## Mean nearest-neighbour distance of Ba2P (R-3m) as a function of thickness of a film with (10-11) faces

The goal is the thickness of a film with (10-11) faces at which Ba2P (R-3m) has a mean nearest-neighbour distance of 3.04 Å, to within 0.01 Å. Runs use PBEsol in GPAW. Runs are only possible at the settings 3.9, 7.8, 11.7 and 15.6 Å.

The first run, at 11.7 Å, gives 3.08 Å. Too high, but one run alone gives no direction. A second run at 7.8 Å gives 3.04 Å. That is close enough to the target of 3.04 Å, and no further runs are needed.